# Band gap of W2Se3S (single layer) as a function of strain along a shortest lattice vector under uniaxial stress

Target: a band gap of 1.97 eV for W2Se3S (single layer), within 0.01 eV. Setting varied: strain along a shortest lattice vector under uniaxial stress. Method: HSE06@PBE in GPAW 26.7.0. Before these calculations, all structures had been relaxed with PBE. For this question, the choice is limited to 0, +1, +2 and +3 %, since those are the only settings at which runs are possible.

We start at 0 %. This gives 2.07 eV. Starting from an extreme setting, the first result was too high. Settings on that side are exhausted by definition, so we move inward to +2 %. The result there is 1.97 eV. That result is close enough to the target, and the search ends.